For Na2Te (antifluorite), the volume per atom depends on the pressure. The aim is to find the setting that gives 27.056 Å³ within a tolerance of 0.300 Å³, and r2SCAN+D3(BJ) calculations in VASP are used for this. Calculations can be carried out at the following settings only: 0, 2, 4 and 6 GPa.

The search is begun at 0 GPa, where 31.157 Å³ is found. It is known that pressure lowers the volume per atom. With the current value too high, the setting is therefore moved to 2 GPa, and 28.484 Å³ is obtained. A straight line through the last two runs reaches the target at about 3.1 GPa. The nearest available setting is 4 GPa, which gives 27.169 Å³. This is within the tolerance, and the search is ended.